At what pressure is the volume per atom of ScAl3N4 (P3m1) equal to 11.13 Å³, within 0.04 Å³? PBEsol calculations in VASP give the answer. The search is limited to 0, 4, 8 and 16 GPa, as runs at other settings are not possible.

Starting at 0 GPa gives 11.36 Å³. The value so far is too high. Since pressure lowers the volume per atom, the next setting is 4 GPa. It gives 11.12 Å³. Close enough to the target. Search finished after two runs.